## Locating the strain along [001] under uniaxial stress at which SnO2 (rutile) reaches a set maximum zone-centre phonon frequency without LO shift

At which strain along [001] under uniaxial stress does the maximum zone-centre phonon frequency without LO shift of SnO2 (rutile) reach 732.9 cm⁻¹, within 0.6 cm⁻¹? We answer this with PBEsol calculations in VASP. Calculations can be done at -3, -1.5, 0, +1.5 and +3 % only, which sets the resolution of the answer.

Starting from +3 %, the calculation returns 727.3 cm⁻¹. Run one was made at the edge of the available settings. Its value was too low, which leaves settings on one side only. Setting 0 % comes next and gives 733.1 cm⁻¹. This is within the tolerance, so the search stops here.